This memo sets out a search for the pressure giving Bi2Se3 (R-3m) a density of 8.24 g/cm³ within 0.04 g/cm³, using PBE+D3 calculations in SIESTA 5.4.2. The settings that can be calculated are 0, 1.5, 3 and 6 GPa. Values in between cannot be run.

We began at 0 GPa, which gives 7.42 g/cm³. Because pressure raises the density, a value that is too low points towards 1.5 GPa. That setting is run next and yields 7.70 g/cm³.

Drawing a straight line through the two most recent results puts the target near 4.4 GPa. At 3 GPa, the closest available setting, the result is 7.91 g/cm³. The last two runs, joined by a straight line, point to about 5.4 GPa. The run at 6 GPa, the nearest available, gives 8.26 g/cm³. The search is complete after four runs: 6 GPa, with a value of 8.26 g/cm³.